Which of 17 crystals of three elements has a volume per atom of 10.152 Å³ within 0.800 Å³? Volume per atom is calculated one candidate at a time with r2SCAN+rVV10 in VASP. Mean atomic mass, already known, for each candidate:

| candidate | structure | mean atomic mass (u) |
|---|---|---|
| AlB2N3 | C2/m | 15 |
| Si4Sn3C | Pm | 60 |
| GaAlAs2 | P-4m2 | 62 |
| AlCuO2 | R-3m | 31 |
| Sn2SeS | Pmm2 | 87 |
| Lu2Ge2O5 | P-3m1 | 64 |
| RuMoSi | half-Heusler | 75 |
| PtSnS4 | P2/m | 74 |
| GaPN2 | P-62m | 32 |
| GaAlP2 | R3m | 40 |
| Si5Ge2C | P-42m | 37 |
| Cs2GeCl6 | Fm-3m | 61 |
| GaAlAs2 | P4/mmm | 62 |
| HgCdSe2 | R3m | 118 |
| BaSrMg4 | P6_3mc | 54 |
| RbOs2O6 | Fd-3m | 62 |
| CoH2O2 | P-3m1 | 19 |

Earlier results for crystals of three elements show that a higher mean atomic mass mostly goes with a larger volume per atom. This guides the choice of candidates.

First candidate: Si5Ge2C, 17.722 Å³.

The value is above the target, so the next candidate has a lower mean atomic mass. This is AlB2N3 (15 u), which gives 10.283 Å³.

Close enough to 10.152 Å³, so this is the crystal sought.